Finding the pressure that gives Y4SiO8 (C2/m) a wanted minimum direct gap

At which pressure does the minimum direct gap of Y4SiO8 (C2/m) reach 5.246 eV, within 0.005 eV? To answer this, calculations with mBJ in VASP 6.6.1 are run at several settings. It should be kept in mind that the geometries come from a prior relaxation with r2SCAN. A run is possible at each of 0, 1.5, 3 and 6 GPa, and these are the only settings we can use.

At 0 GPa, the initial run gives a value of 5.232 eV. With the first setting at the end of the range giving a value that is too low, there is only one direction left in which to look. The search therefore continues with 1.5 GPa, which yields 5.256 eV. The search ends without a suitable setting. The results for the neighbouring settings 0 GPa and 1.5 GPa lie on either side of the target of 5.246 eV, but neither falls within the tolerance. The closer of the two is 1.5 GPa, with 5.256 eV, and a straight line between the two results would reach the target at about 0.9 GPa.